Which of 13 crystals that contain tin has a longitudinal speed of sound of 5.065 km/s, within 0.200 km/s? The longitudinal speed of sound is calculated with PET-OMAD-S in UPET 0.3.1, one candidate at a time.

Each candidate comes with a known mean atomic mass:

| candidate | structure | mean atomic mass (u) |
|---|---|---|
| AuPdSn8 | C222 | 125.31 |
| Mg3ZnSn2O8 | R-3m | 35.98 |
| Zn2SnPbSb2As2 | Ama2 | 106.25 |
| SiSnC2 | P-4m2 | 42.70 |
| CdSn3Se4 | R-3m | 98.05 |
| CuAgAu4Sn6 | R3 | 139.30 |
| Cu2HgSnSeS3 | Cm | 77.69 |
| Ge3Sn3N8 | P-6 | 49.01 |
| SiSn | wurtzite | 73.40 |
| Si5Sn | Imm2 | 43.19 |
| HfSi3GeSnN8 | Pm | 40.44 |
| ZnHgSnSe4 | I-4 | 100.08 |
| Si14GeSn | P-42m | 36.53 |

Within crystals that contain tin, mean atomic mass and longitudinal speed of sound mostly move in opposite directions in earlier results, with a higher mean atomic mass giving a lower longitudinal speed of sound. This guides which candidate comes next.

1. The first calculation, for Zn2SnPbSb2As2, gives 3.464 km/s.
2. Since the value is too low, SiSn follows, with its lower mean atomic mass of 73.40 u. The result is 4.623 km/s.
3. A linear estimate puts the target near a mean atomic mass of 60.87 u, so Ge3Sn3N8, the nearest remaining at 49.01 u, comes next. The result is 5.077 km/s.

It is therefore the crystal that was sought, and no further candidates need checking.